Question: at what thickness of a film with (110) faces is the minimum direct gap of SiO2 (I-42d) equal to 3.76 eV, within 0.01 eV? Method: revPBE+D3(BJ) calculations with Quantum ESPRESSO. The structures themselves were relaxed with PBE, not with the method used for the values. Only the settings 7.1, 8.9, 10.7 and 12.5 Å are available for runs.

A first run at 12.5 Å gives 3.89 eV. The first result, taken at an end of the range, was too high. That leaves settings on one side only, so we go on with 8.9 Å, which yields 3.81 eV.

The step helped but was too short. Continuing to 7.1 Å gives 3.76 eV. The result is within the tolerance, so no more runs are needed. The search took three runs.